Selecting among crystals of three elements by volume per atom

Calculations with TPSS in VASP are used to find, among 10 crystals of three elements, one whose volume per atom is 13.8 Å³ within 0.2 Å³. Candidates are taken one at a time. The table below gives the known mean atomic mass of each candidate.

| candidate | mean atomic mass (u) |
|---|---|
| Pt2SiGe (Pmc2_1) | 122.7 |
| Li2SnN2 (P-3m1) | 32.1 |
| Y3Ni13B2 (P6/mmm) | 58.4 |
| HfTi3O8 (Immm) | 37.5 |
| LiZnSb (half-Heusler) | 64.7 |
| LaLuO3 (P3m1) | 72.4 |
| LiInO2 (I4_1/amd) | 38.4 |
| Al3GaRu2 (C2) | 58.8 |
| CaCrO4 (I4_1/amd) | 26.0 |
| TaSi2C3 (P3m1) | 45.5 |

Among crystals of three elements, a higher mean atomic mass has mostly gone with a larger volume per atom in earlier results, and the choice of candidates is guided by this.

1. The first calculation, for Li2SnN2, yields 10.2 Å³.
2. Too low, so the search moves to a higher mean atomic mass. LiZnSb, at 64.7 u, yields 21.3 Å³.
3. A straight line through the last two results puts the target at a mean atomic mass of about 42.7 u. Of the candidates left, TaSi2C3 comes closest (45.5 u), and it gives 11.7 Å³.
4. The last two results, taken on a straight line, point to a mean atomic mass of about 49.7 u. Of those still untried, Y3Ni13B2 (58.4 u) lies closest, and it gives 12.5 Å³.
5. The value is too low. A crystal with a higher mean atomic mass is taken next, Al3GaRu2 (58.8 u), and gives 13.9 Å³.

The search therefore ends here, after five runs, with this crystal as the answer.